# Finding the right biaxial strain in the (0001) plane for a chosen volume per atom in InAlSb2 (P3m1)

The question here is which biaxial strain in the (0001) plane brings the volume per atom of InAlSb2 (P3m1) to 34.12 Å³, within 0.06 Å³. We answer it with SevenNet-0 calculations in SevenNet 0.13.0. Only -1.2, 0, +1.2 and +2.4 % are available as settings for the runs.

To begin with, a run at +1.2 % gives 33.65 Å³. The value so far is too low. Since stretching a crystal usually gives it more volume, the next setting to try is +2.4 %, which gives 34.09 Å³. This is close enough to the target of 34.12 Å³, and the search stops.